### Finding the biaxial strain in the (001) plane that gives Cu6MoSnS8 (Pm) the density we want

This example shows how to search for the biaxial strain in the (001) plane that brings the density of Cu6MoSnS8 (Pm) to 4.801 g/cm³, within 0.004 g/cm³. Each run is a PBEsol calculation in GPAW. We are limited to a fixed set of settings here, namely -1, -0.5, 0, +0.5 and +1 %, so no other values can be chosen.

At 0 %, the first run comes out at 4.812 g/cm³. At the moment the value is too high. It helps to recall that stretching a crystal usually lowers its density. Following this, we choose +1 %, and the result is 4.772 g/cm³. Using a linear estimate based on the last two runs, the target should lie at about +0.28 %. We try +0.5 %, the nearest available setting, which gives 4.792 g/cm³. So no available setting is close enough. The target of 4.801 g/cm³ lies between the results of the neighbouring settings 0 % and +0.5 %, both outside the tolerance. We report +0.5 % as the closest, with 4.792 g/cm³, and note that a straight line between the two results reaches the target at about +0.27 %.

To sum up, the following table gathers the runs described so far, listed in the order in which they were done.

```
strain (%)	density (g/cm³)
0	4.812
1	4.772
0.5	4.792
```